Among 9 point defects in crystals that contain zirconium, we look for a change in volume per atom of -1.166 %, within 0.100 %. Calculations with EAM in LAMMPS handle one candidate at a time. The distance to the site's neighbours of every candidate is known from previous calculations. Here they are.

| candidate | crystal structure | defect | mean distance to neighbours (Å) |
|---|---|---|---|
| ZrNi5 | F-43m | Mo-doped, cell of 24 atoms | 2.7527 |
| ZrMo2 | cubic Laves | Ti-doped, cell of 24 atoms | 3.1625 |
| Zr2Ni | I4/mcm | Fe-doped, cell of 24 atoms | 2.7102 |
| ZrNi3 | P6_3/mmc | Pt-doped, cell of 24 atoms | 2.6693 |
| ZrFe2 | cubic Laves | 25% Ta | 2.8670 |
| ZrCu5 | F-43m | Ti-doped, cell of 24 atoms | 2.8309 |
| ZrCu4Ag | F-43m | Ta-doped, cell of 24 atoms | 2.8718 |
| ZrCo2 | cubic Laves | W-doped, cell of 24 atoms | 2.5222 |
| ZrAl | WC type | W-doped, cell of 36 atoms | 3.0467 |

For point defects in crystals that contain zirconium, the distance to the site's neighbours and the change in volume per atom tend to move in opposite directions. Earlier results show that a larger distance to the site's neighbours mostly means a smaller change in volume per atom. The search follows that hint.

The first candidate is Ta-doped ZrCu4Ag. Its change in volume per atom comes out at -0.528 %. That is too high, so the next candidate should have a larger distance to the site's neighbours. The choice is W-doped ZrAl, whose distance to the site's neighbours is 3.0467 Å. It gives -1.118 %. That makes this crystal the answer. It took two runs to find it.